## Which of the crystals of space group P3m1 has the wanted elastic constant C44

I search 11 crystals of space group P3m1 for an elastic constant C44 of 34 GPa, allowing 5 GPa. One candidate at a time, I compute the elastic constant C44 with PET-OMAD-S in UPET 0.3.1. From earlier calculations, the candidates have the following volumes per atom.

| candidate | volume per atom (Å³) |
|---|---|
| Cd3Te2Se | 32.1 |
| Al2InSbP2 | 24.4 |
| Ga2In4Sb5As | 31.5 |
| AlNiCu | 12.1 |
| In6Sb2AsP3 | 28.8 |
| VWSi2C4 | 11.1 |
| GeSn2C | 21.6 |
| TaNb4CN4 | 10.8 |
| ZrHf2MoN4 | 11.4 |
| Ga3AlN4 | 11.2 |
| Ru3Mo2 | 14.1 |

Earlier results for crystals of space group P3m1 show that those with a larger volume per atom mostly have a lower elastic constant C44. I use this to choose the next candidate.

1. I begin with Cd3Te2Se and get an elastic constant C44 of 12 GPa.
2. Since that falls short, I pick In6Sb2AsP3, with the smaller volume per atom of 28.8 Å³. Its result is 21 GPa.
3. I draw a straight line through the last two results. It meets the target at a volume per atom near 24.0 Å³, so I take Al2InSbP2, with 24.4 Å³, and get 26 GPa.
4. The result is below the target. Next I try GeSn2C, whose volume per atom is smaller (21.6 Å³), and obtain 32 GPa.

The result is within the tolerance, so this is the crystal I wanted.